### Finding the biaxial strain in the (0001) plane that gives CuAgBr2 (P3m1) a target mean nearest-neighbour distance

At which biaxial strain in the (0001) plane does the mean nearest-neighbour distance of CuAgBr2 (P3m1) reach 2.5653 Å, within 0.0004 Å? We answer this with GFN1-xTB calculations in tblite. The available settings are 0, +0.5, +1 and +1.5 %. No other settings can be run.

At 0 %, the first run gives 2.5598 Å. So far the value is too low. We know that stretching a crystal usually moves its atoms apart. The search therefore moves to +0.5 % and obtains 2.5624 Å. Drawing a straight line through the last two results gives about +1.06 %. At +1 %, the nearest setting, the result is 2.5654 Å. That is close enough to 2.5653 Å. No further runs are needed.